## ZnCu3 (P-6m2): mean nearest-neighbour distance against share of Cu replaced by Au

The workflow varies the share of Cu replaced by Au for ZnCu3 (P-6m2). It stops when the calculated mean nearest-neighbour distance is within 0.010 Å of 2.566 Å. All runs use PBE in Quantum ESPRESSO. Runs are possible only at the following settings: 0, 22.2, 44.4, 77.8 and 100 %.

Run one uses 44.4 %. It yields 2.676 Å.

This value is too high. A single run does not show which direction lowers it. A second run is therefore made at 100 %. It gives 2.771 Å.

The last step increased the distance to the target. The next setting, 0 %, lies on the other side. The calculation gives 2.571 Å.

The result matches the target of 2.566 Å within the tolerance. No further runs are needed.